The question in this section is which of 10 crystals of three elements has a mean nearest-neighbour distance of 2.8285 Å, to within 0.0300 Å. The mean nearest-neighbour distance was calculated one candidate at a time with WC in SIESTA. Below is a table of the candidates with their mean atomic mass, which is already known.

\begin{tabular}{lrr}
\hline
candidate & structure & mean atomic mass (u) \\
\hline
ZrMoN2 & P-3m1 & 53.8 \\
InAu2Sn & P-6m2 & 156.9 \\
NiWO4 & P2/c & 51.1 \\
LaNiSi & I4\_1md & 75.2 \\
AlInP2 & Pmn2\_1 & 50.9 \\
SbAsO4 & I4\_1/a & 43.4 \\
ZnCd3Se4 & P3m1 & 89.8 \\
In4AsP3 & Pm & 78.4 \\
FeAsS & P2\_1/c & 54.3 \\
MoSi2C3 & P3m1 & 31.4 \\
\hline
\end{tabular}

Earlier results for crystals of three elements show that those with a higher mean atomic mass mostly have a larger mean nearest-neighbour distance, and this was used to guide the choice of candidates. For the first candidate, ZrMoN2, the mean nearest-neighbour distance is 2.2150 Å. Since the result is too low, I moved to ZnCd3Se4, whose mean atomic mass is higher at 89.8 u, and this gives 2.5830 Å. The value is below the target, so the next candidate has a higher mean atomic mass. This is InAu2Sn (156.9 u), which gives 2.8282 Å. This is close enough to 2.8285 Å to meet the tolerance, so this crystal is the one that was wanted.